## Setting the lattice parameter c of GaCuSeO (R3m) through the pressure

Take GaCuSeO (R3m). We change its pressure until the lattice parameter c is 17.4335 Å, within 0.0200 Å. The calculations are PBEsol, done in VASP. The catch is that runs exist for 0, 1.5, 3 and 6 GPa and for nothing in between.

We start at 1.5 GPa. The result is 17.7203 Å.

Right now we are too high. From physics, pressure usually shortens the lattice parameters. So the next run should use 3 GPa. That run gives 17.6194 Å.

A linear estimate from the last two points puts the target near 5.8 GPa. We run at 6 GPa, the closest available setting. That gives 17.4264 Å.

That result falls inside the tolerance. The search ends here, with three runs in total.